This section looks for a crystal among 14 crystals that contain scandium whose Young's modulus is 222.0 GPa, within 7.0 GPa. Candidates are calculated one after another with SevenNet-0 in SevenNet 0.13.0.

Each candidate's volume per atom comes from earlier calculations and is shown in the following table.

| candidate | structure | volume per atom (Å³) |
|---|---|---|
| ScFeBiSbO6 | R3 | 13.7 |
| ScPt | CsCl type | 18.1 |
| ScInSe2 | R3m | 26.3 |
| SrScCu10 | P6/mmm | 15.0 |
| NaSc2AgO4 | C2/m | 12.5 |
| Sc3FeBC3 | Cm | 11.6 |
| YSc2In2N5 | Imm2 | 12.8 |
| LuScSi2O7 | C2/m | 12.3 |
| LiSc2Co | Heusler | 16.9 |
| YScAl2N4 | P2/m | 10.9 |
| YScN2 | P4/nmm | 13.3 |
| ScTiCo4 | F-43m | 12.8 |
| Sc3In2N5 | R-3m | 12.0 |
| ScPt3 | Cu3Au type | 16.1 |

The choice of candidates follows a pattern seen in earlier results for crystals that contain scandium: a larger volume per atom mostly comes with a lower Young's modulus.

For ScInSe2, the first candidate, the result is 39.2 GPa.

That is too low, so a crystal with a smaller volume per atom comes next: LiSc2Co, with 16.9 Å³. It gives 45.6 GPa.

The result falls short of the target. Moving to a smaller volume per atom, the next candidate is YScAl2N4 (10.9 Å³), which gives 226.6 GPa.

This is the crystal that was looked for, so the search ends here.